Among 9 crystals of space group Cmcm, one with a maximum atomic spin moment of 6.8 μB, within 0.1 μB, was sought by calculating candidates in sequence with VASP and PBE+U.

I list below the volume per atom of the candidates, as known from earlier calculations.

```
candidate	volume per atom (Å³)
CsHfFeF7	15.95
RbGd2CuSe4	27.51
NaZrMnF7	14.99
Ni2SbAsO6	13.12
Eu2Zn5In	22.69
KHfFeF7	14.84
RbHfFeF7	15.32
K2Na4MnO5	14.92
NaFeF3	12.41
```

Earlier results show a tendency among crystals of space group Cmcm: a larger volume per atom mostly goes with a larger maximum atomic spin moment. This served as a guide for the choice.

A first calculation for RbHfFeF7 gave 3.8 μB.

To bring the value up, I chose Eu2Zn5In, whose volume per atom is larger at 22.69 Å³. Its result was 6.8 μB.

Its value matches the target of 6.8 μB within the tolerance, so this is the crystal I was looking for.